The aim was to find the strain along [0001] under uniaxial stress at which the band gap of Ga3In5Se6S2 (P3m1) reached 0.860 eV, within 0.010 eV. This was determined by calculations with r2SCAN+rVV10 in VASP 6.6.1. Before these calculations, the structures were relaxed with PBE+D3(BJ). No settings other than -1.6, -0.8, 0, +0.8 and +1.6 % could be used for the runs.

The first run, at 0 %, gave 0.911 eV. Being too high, the result called for a second run, since one run alone did not indicate the direction. At +0.8 %, the value was 0.967 eV. The last two results, joined by a straight line, pointed to roughly -0.73 %. Since -0.8 % was the nearest available setting, the run was made there, giving 0.854 eV. This value satisfied the tolerance set for the target, and the search finished after three runs in total.

The following table records every run in the sequence in which it was carried out.

| strain (%) | band gap (eV) |
|---|---|
| 0 | 0.911 |
| 0.8 | 0.967 |
| -0.8 | 0.854 |